The question is which of 10 crystals that contain nitrogen has a minimum direct gap within 0.2 eV of 4.7 eV. HSE06 calculations in VASP are done for one candidate at a time. All structures used here had previously been relaxed with PBE+D3(BJ).

For all candidates the mean atomic mass is known in advance. The values are:

\begin{tabular}{lr}
\hline
candidate & mean atomic mass (u) \\
\hline
ScB5N6 (P-62m) & 15.25 \\
Zn2IN (P3m1) & 67.92 \\
AlB7N8 (P-6m2) & 13.42 \\
B4AsN3 (P-6m2) & 20.02 \\
TiPbN2 (P3m1) & 70.77 \\
ZrIN (R-3m) & 77.38 \\
ScB5N6 (R32) & 15.25 \\
InN (wurtzite) & 64.41 \\
AlGaBN3 (P6\_3mc) & 24.92 \\
AlB5N6 (P-62m) & 13.76 \\
\hline
\end{tabular}

For crystals that contain nitrogen, earlier results indicate that the minimum direct gap is mostly smaller when the mean atomic mass is higher. This rule guided the next choice.

The first calculation is for TiPbN2 and gives 1.1 eV. Since the value is too low, the next candidate should have a lower mean atomic mass. AlB7N8 (13.42 u) is chosen and gives 4.6 eV. Since the result agrees with 4.7 eV, this crystal is the one that was looked for.